At which strain along [001] under uniaxial stress does the mean nearest-neighbour distance of ZrTiSi4 (F222) reach 2.641 Å, within 0.002 Å? Calculations with PET-MAD-S 1.6 in UPET 0.3.1 answer this. Only the settings 0, +1, +2 and +3 % are available for runs.

The first run, at 0 %, gives 2.593 Å. Here the value is too low, and stretching a crystal usually moves its atoms apart. This points to +1 % as the next setting, which yields 2.610 Å.

The last two results, joined by a straight line, reach the target at about +2.8 %. A run at +3 %, the nearest setting, gives 2.642 Å. This is close enough to the target to fall within the tolerance, and the search finishes with three runs.